To find a crystal among 10 crystals that contain germanium whose minimum direct gap equals 5.123 eV within 0.200 eV, we calculated the minimum direct gap candidate by candidate using mBJ in VASP. All calculations were performed on structures that had previously been relaxed with r2SCAN. The known values of the mean atomic mass for the candidates are collected in the following table.

| candidate | mean atomic mass (u) |
|---|---|
| Hf2TiGeO8 (Cm) | 50.46 |
| ZrTiGe2O6 (Pmm2) | 38.03 |
| Cs2GePbO4 (C2) | 76.21 |
| Cu2HgGeS4 (I-42m) | 66.07 |
| Ti2GeO6 (C222) | 29.37 |
| Ge3SnO8 (C2/m) | 38.72 |
| GeSb2Te2S2 (Cm) | 90.78 |
| SiGe (wurtzite) | 50.36 |
| MgGeO3 (R32) | 28.99 |
| SiGe2Sn (Cm) | 73.01 |

For crystals that contain germanium, a higher mean atomic mass has mostly been found alongside a smaller minimum direct gap in earlier results, which informed the order in which candidates were examined. The first candidate, Hf2TiGeO8, gives a minimum direct gap of 3.851 eV. This is below the target, so we turned to a crystal with a lower mean atomic mass, namely ZrTiGe2O6 (38.03 u), which gives 2.627 eV. The value for ZrTiGe2O6 departs further from the target, against the expected trend, so the mean atomic mass evidently does not determine the outcome on its own. We nevertheless continued the search. As the value lies below the target, the search continued with MgGeO3, which has a lower mean atomic mass of 28.99 u and gives 5.001 eV. This crystal is therefore the one sought, and the search ended after three runs.